We want the strain along [100] under uniaxial stress at which the mean nearest-neighbour distance of TaP (I4_1md) reaches 2.5023 Å, within 0.0007 Å, and we find it with PBEsol calculations in VASP. The runs are limited to -4.5, -3, -1.5 and 0 %, and nothing in between.

We begin with 0 %, which gives 2.5103 Å.

Right now we are too high. Here the physics helps: stretching a crystal usually moves its atoms apart. That points us to −1.5 %, which gives 2.5085 Å.

We're heading the right way and need to go further, so we run −4.5 % and get 2.4966 Å.

If we draw a straight line through the last two points, it reaches the target near −3.1 %. We run the closest available setting, −3 %, and get 2.5028 Å.

That falls inside the tolerance around the target, and we are done after four runs.